We looked for the pressure that brings the lattice parameter a of WMo3Se2S6 (Imm2) to 3.205 Å, with a tolerance of 0.001 Å, using r2SCAN+rVV10 in VASP 6.6.1. The calculations could be done at 0, 0.5, 1 and 2 GPa only.

We started at 0 GPa and got 3.209 Å. Since pressure usually shortens the lattice parameters and our value was too high, it made sense to try 1 GPa next. That run gave 3.201 Å. Following a straight line through the two latest points, the target should be at roughly 0.50 GPa. At 0.5 GPa, the closest setting available, we get 3.205 Å. That lies within the tolerance of the target, so no more runs are needed.

All of the runs described so far are summarised in the table below, in the order in which they were made.

\begin{tabular}{lr}
\hline
pressure (GPa) & a (Å) \\
\hline
0 & 3.209 \\
1 & 3.201 \\
0.5 & 3.205 \\
\hline
\end{tabular}